Starting from 11 gold-doped crystals, candidates were calculated one by one with r2SCAN in the unnamed plane-wave code to find one with a substitution energy of 13.0 eV, within 0.5 eV.

For each candidate, the distance to the site's neighbours from earlier calculations is given here.

| candidate | crystal structure | defect | mean distance to neighbours (Å) |
|---|---|---|---|
| CuPt7 | Fm-3m | Au-doped, cell of 32 atoms | 2.78 |
| Rh2Ru5 | C2/m | Au-doped, cell of 35 atoms | 2.74 |
| HgPt5P | P4/mmm | Au-doped, cell of 28 atoms | 2.90 |
| Al | I4/mmm | Au-doped, cell of 36 atoms | 2.83 |
| AlRu | CsCl type | Au-doped, cell of 32 atoms | 2.62 |
| Al2NiPt | I4/mmm | Au-doped, cell of 32 atoms | 2.81 |
| InAg3 | Cu3Au type | Au-doped, cell of 32 atoms | 2.96 |
| ZrO2 | P4_2/nmc | Au-doped, cell of 48 atoms | 2.00 |
| TiO2 | I4_1/amd | Au-doped, cell of 30 atoms | 2.05 |
| Ag | fcc | Au-doped, cell of 27 atoms | 2.91 |
| ZnSnAs2 | I-42d | Au-doped, cell of 32 atoms | 2.52 |

In earlier results for gold-doped crystals, those with a larger distance to the site's neighbours mostly had a lower substitution energy, and this trend guided the search. Au-doped CuPt7 was taken as the first candidate. Its substitution energy was 0.5 eV. Being too low, this pointed to a crystal with a smaller distance to the site's neighbours. The choice was Au-doped ZrO2, with 2.00 Å, and it gave 12.7 eV. This was the crystal that had been looked for, and the search ended after two runs.